# The effective hole mass across crystals that contain tin and how to locate a target value

We have 14 crystals that contain tin and want one with an effective hole mass of 1.74 mₑ, give or take 0.04 mₑ. The effective hole mass is calculated with rev-vdW-DF2, using Quantum ESPRESSO 7.5, for one crystal at a time.

Before starting, it helps to look at what is already known. The band gap of each candidate has been calculated before and is given below.

| candidate | structure | band gap (eV) |
|---|---|---|
| CaSnI2F2 | P4mm | 2.06 |
| GeSnTeS | R3m | 0.37 |
| ZrPt2SnS8 | P2 | 1.20 |
| GeSnS2 | P1 | 0.90 |
| TaSn2SbO6 | Amm2 | 1.27 |
| SnS2 | CdI2 type | 1.13 |
| Ge4Sn4Te2Se5S | Pm | 0.56 |
| SnBi4Te7 | P-3m1 | 0.32 |
| SnPb3Br8 | P-6m2 | 2.32 |
| ZrHfSn2Se4S4 | P3m1 | 0.46 |
| PtSnS4 | P3m1 | 0.66 |
| Sn3Se2S4 | P3m1 | 0.70 |
| Sn8Te5S3 | Cm | 0.51 |
| MgCdSn2O4 | Pm | 0.65 |

We can use what is known about crystals that contain tin. In earlier results, those with a larger band gap mostly had a larger effective hole mass, and we choose the next candidate accordingly.

The search starts at PtSnS4, and the effective hole mass we obtain is 1.07 mₑ.

Too low. We therefore choose ZrPt2SnS8, with a larger band gap of 1.20 eV, and obtain 1.02 mₑ.

Here the rule of thumb fails: ZrPt2SnS8 takes us further from the target. The band gap alone does not decide the result, but we continue. Since we are below the target, we move to a larger band gap. The candidate is CaSnI2F2 (2.06 eV), and it gives 0.99 mₑ.

This is a reminder that band gap is only a guide. The result for CaSnI2F2 went the wrong way, and the search goes on. Since we are below the target, we move to a larger band gap. The candidate is SnPb3Br8 (2.32 eV), and it gives 1.75 mₑ.

That is within the tolerance, so this crystal is the one we wanted.